Finding a crystal with the required band gap among crystals of space group P2/m

Find which of 10 crystals of space group P2/m has a band gap within 0.100 eV of 0.751 eV. Each candidate is calculated in turn, using PBE+D3 in CP2K. We begin with the volume per atom of each candidate, known from earlier calculations.

\begin{tabular}{lr}
\hline
candidate & volume per atom (Å³) \\
\hline
Al5In & 17.873 \\
SnSeS & 25.096 \\
Si3GeO8 & 8.386 \\
BaSrSb4O12 & 16.166 \\
BaSrAs4O12 & 13.714 \\
BaSrBi4O12 & 17.637 \\
LiGaSeS & 17.788 \\
LiAg2 & 15.684 \\
Si2GeSnO8 & 9.479 \\
AlGaCu2O4 & 10.709 \\
\hline
\end{tabular}

Earlier results for crystals of space group P2/m show that those with a larger volume per atom mostly have a smaller band gap. This guides the choice.

Starting with Al5In, the calculated band gap is 0.000 eV. Below target, so the next candidate has a smaller volume per atom. This is BaSrAs4O12, at 13.714 Å³, giving 2.864 eV. A linear estimate from the last two results gives a volume per atom of roughly 16.782 Å³. The closest remaining candidate is BaSrSb4O12, at 16.166 Å³, which gives 2.401 eV. Above target, so the next candidate has a larger volume per atom. This is LiGaSeS, at 17.788 Å³, giving 0.801 eV. That matches the target within the tolerance, and the search is complete after four runs.